The aim is the biaxial strain in its plane that brings the mean nearest-neighbour distance of NbMoO4 (single layer) to 2.0913 Å, within 0.0020 Å. Calculations with PBE in CP2K 2026.2 answer this. Computations were restricted to 0, +1.2, +2.4 and +3.6 %.

A first run at 0 % gives 2.0535 Å.
The result is too low. It is known that stretching a crystal usually moves its atoms apart, which points to +1.2 %. The run at +1.2 % gives 2.0652 Å.
A straight line through the last two runs reaches the target at about +3.9 %. The nearest available setting, +3.6 %, gives 2.0905 Å.
The result matches the target of 2.0913 Å within tolerance, and no further runs are needed.